At which biaxial strain in the (001) plane does the minimum direct gap of MgZnHgTe3 (Imm2) reach 2.139 eV, within 0.002 eV? We answer this with PBE0@PBE calculations in GPAW 26.7.0. The structures used here come from an earlier relaxation with r2SCAN. Only a fixed set of settings can be used. These are -2, -1, 0, +1 and +2 %.

We start at 0 %. The result is 2.122 eV. Too low. With only one point, the direction is unclear. A run at +1 % gives 2.091 eV. The linear estimate from the last two runs is about -0.5 %. The closest setting we can use is -1 %. There the result is 2.133 eV. The last step went the right way, but not far enough. So we go on to -2 %. It gives 2.139 eV. This is close enough to 2.139 eV. The search ends after four runs.

All runs described above are listed here in order.

| strain (%) | minimum direct gap (eV) |
|---|---|
| 0 | 2.122 |
| 1 | 2.091 |
| -1 | 2.133 |
| -2 | 2.139 |